# Finding the pressure at which CaAlSiH (P3m1) has a given width of the top valence band

The task is to find the pressure at which CaAlSiH (P3m1) has a width of the top valence band of 2.09 eV. A deviation of 0.02 eV is allowed. Each run is a calculation with r2SCAN, done in the unnamed plane-wave code. A calculation is possible at -2, -1, 0, 0.3, 0.7, 1.5, 3, 5, 7.5 and 10 GPa, but at no other setting.

The first setting is 0 GPa. The value there is 2.03 eV. We are too low, but one run cannot show the way. The next run is at 5 GPa. It gives 2.39 eV. By a linear estimate, the target is reached at about 0.83 GPa. We take 0.7 GPa, the nearest setting. The run gives 2.09 eV. That is within the tolerance, and no further run is needed.